## Searching crystals of three elements for a wanted exciton binding energy

Our aim was to find a candidate among 11 crystals of three elements with an exciton binding energy within 0.020 eV of 0.366 eV. The calculations were done one crystal at a time in VASP 6.6.1 with HSE06+BSE. The structures we used were relaxed beforehand with a different method, HSE06.

Earlier calculations give us the refractive index at 589 nm with excitons of each candidate, listed in the following table.

| candidate | structure | refractive index at 589 nm, with excitons |
|---|---|---|
| YAsO3 | R3m | 1.966 |
| AsNO | I2_12_12_1 | 2.029 |
| CaSi2O5 | C2/c | 1.762 |
| K5Li3O4 | P-43m | 2.018 |
| KNbO3 | P4mm | 2.387 |
| YAgO2 | P6_3/mmc | 2.316 |
| NbAlO4 | C2/m | 2.074 |
| BiFeO3 | R3c | 2.699 |
| ZrSiO4 | I4_1/amd | 2.036 |
| BaTiO3 | R3m | 2.421 |
| MgZr2O5 | Cmcm | 2.015 |

For crystals of three elements, a higher refractive index at 589 nm with excitons usually goes along with a smaller exciton binding energy, based on earlier results. This helped us choose the next candidate.

We started with CaSi2O5, which gives 0.759 eV.

This is too high, so next we tried a crystal with a higher refractive index at 589 nm with excitons: YAgO2, whose refractive index at 589 nm with excitons is 2.316. It gives 0.544 eV.

This is higher than we want, so we went to BaTiO3, whose refractive index at 589 nm with excitons of 2.421 is higher. We get 0.549 eV.

Against our rule of thumb, BaTiO3 ends up further from the target. This shows that the refractive index at 589 nm with excitons is not the only thing that counts, so we continued the search. As the last value lies above the target, BiFeO3, with a higher refractive index at 589 nm with excitons of 2.699, follows. It yields 0.355 eV.

This matches 0.366 eV within the tolerance, so the search is over.